The work function across films with (0001) faces and the search for a target value

Using PBEsol in CP2K, we calculate the work function of 11 films with (0001) faces one by one until one reaches 4.38 eV within 0.06 eV.

The following table collects the mean nearest-neighbour distance of the candidates, taken from earlier calculations.

```
candidate        crystal structure                     film  mean nearest-neighbour distance (Å)
Ba5Pb9Sb6(0001)                  –  14 Å, Sb at the surface                                3.357
Ru(0001)                         –   9 Å, Ru at the surface                                2.580
Te(0001)                    P3_121                    9.9 Å                                2.863
Rh2S3(0001)                   R-3c                    5.3 Å                                2.225
LuAl3(0001)               P6_3/mmc                    9.2 Å                                2.845
TaVGe4(0001)                     –    9 Å, V at the surface                                2.581
TaWGe4(0001)                     –    9 Å, W at the surface                                2.593
AlIn2Ag2(0001)                   –  12 Å, Al at the surface                                2.805
TaGe2(0001)                      –   9 Å, Ta at the surface                                2.614
Hf(0001)                       hcp                    7.5 Å                                3.023
Ba5In6Pb9(0001)                  –  14 Å, In at the surface                                3.398
```

Earlier results for films with (0001) faces show that those with a larger mean nearest-neighbour distance mostly have a smaller work function. This guides the choice of candidates. The search starts with LuAl3(0001) and yields 4.09 eV. The value falls short, so we move to TaGe2(0001), with a smaller mean nearest-neighbour distance of 2.614 Å. It returns 4.63 eV. From a linear estimate, the target lies at a mean nearest-neighbour distance of about 2.721 Å. Among the candidates left, AlIn2Ag2(0001) is closest with 2.805 Å, giving 4.32 eV. AlIn2Ag2(0001) yields 4.32 eV and so meets the target. The search takes three runs.